# Finding a target formation energy among crystals of space group C2/m

Candidates are 12 crystals of space group C2/m. Want formation energy at -1.875 eV/atom, within 0.100 eV/atom. PBEsol in VASP 6.6.1, one at a time. Known from earlier runs: the mean nearest-neighbour distance of each candidate. See the table.

| candidate | mean nearest-neighbour distance (Å) |
|---|---|
| CdPbTe2 | 3.0725 |
| Mg3ZnO4 | 2.1044 |
| Hf2GeSnO8 | 2.0257 |
| Sc4AlN5 | 2.1710 |
| Zn4Te2SeS | 2.6231 |
| MoP2 | 2.3809 |
| In2Au3Bi | 2.8962 |
| LiFeAgTe2 | 2.6769 |
| Li3Co2NiO6 | 1.9318 |
| WMo5 | 2.7135 |
| TaV2MoC4 | 2.0821 |
| Ti2MoSnS8 | 2.4168 |

Earlier results on crystals of space group C2/m: mean nearest-neighbour distance and formation energy mostly rise together. A larger mean nearest-neighbour distance usually means a higher formation energy. This guides which candidate to try.

Began with In2Au3Bi, which gives -0.032 eV/atom. Too high. Next comes Sc4AlN5, whose mean nearest-neighbour distance is smaller at 2.1710 Å. Its result is -1.885 eV/atom. So this crystal meets the target of -1.875 eV/atom. Search finished after two runs.